This search goes through 11 crystals of space group Cm to find one whose mean nearest-neighbour distance is 2.40 Å, within 0.03 Å. Candidates are run one at a time with PBE in VASP. For every candidate, the mean atomic mass is known beforehand and given below.

| candidate | mean atomic mass (u) |
|---|---|
| K8Ag2Au2BiSb3 | 93.5 |
| Sn4Pb2Se5S | 109.7 |
| Hf2TaVC2 | 102.1 |
| Mg2Cd3HgTe6 | 112.7 |
| Ga3InBiSb2P | 100.9 |
| ZrSnPb2O6 | 72.0 |
| TaNbBi2 | 173.0 |
| ZnCdO2 | 52.4 |
| TaAl6Cu2Mo2 | 60.2 |
| Ga4AsP3 | 55.8 |
| W4MoN5 | 90.1 |

Earlier results for crystals of space group Cm show that those with a higher mean atomic mass mostly have a larger mean nearest-neighbour distance. This guides which candidate to try next.

We start with TaNbBi2, which gives 2.89 Å. Since the value is too high, we pick Mg2Cd3HgTe6, whose mean atomic mass is lower at 112.7 u. The calculation gives 2.84 Å. That is too high, so the next candidate has a lower mean atomic mass: TaAl6Cu2Mo2, with 60.2 u. It gives 2.62 Å. The result is above the target. We move to a crystal with a lower mean atomic mass, ZnCdO2 at 52.4 u, and obtain 2.06 Å. From a straight line through the last two points, the target should lie near a mean atomic mass of 57.1 u. Among the remaining candidates, Ga4AsP3 (55.8 u) is closest, and it yields 2.40 Å. This crystal therefore meets the target of 2.40 Å, and the search is complete after five runs.